Which of 12 crystals of space group Cm has an effective electron mass of 0.58 mₑ, within 0.04 mₑ? I calculated the effective electron mass for one candidate at a time, using PBEsol in VASP 6.6.1. Earlier calculations already give the band gap of every candidate. They are listed below.

| candidate | band gap (eV) |
|---|---|
| ZrTi3SO7 | 1.81 |
| AlGa3In2AsP5 | 0.99 |
| Mg6Cd2SeS7 | 2.23 |
| Y2Sc3InN6 | 0.61 |
| Al7InSb4As2P2 | 0.65 |
| Rb2KNaS6 | 1.30 |
| ZrHf2GeO8 | 3.61 |
| AlGa7As5P3 | 0.91 |
| HfIn2GeO7 | 2.49 |
| Mg2ZnHgSe4 | 0.93 |
| AlGa3As3P | 0.90 |
| Zn3CdTe4 | 0.96 |

Earlier results for crystals of space group Cm point to a rule that holds for most of them: a larger band gap goes with a larger effective electron mass. The candidates were picked on that basis. Al7InSb4As2P2 comes first. The calculation gives 0.20 mₑ. The result is below the target, so I took Rb2KNaS6, with a larger band gap of 1.30 eV. It gives 0.60 mₑ. This is the crystal I was looking for, so the search ends here.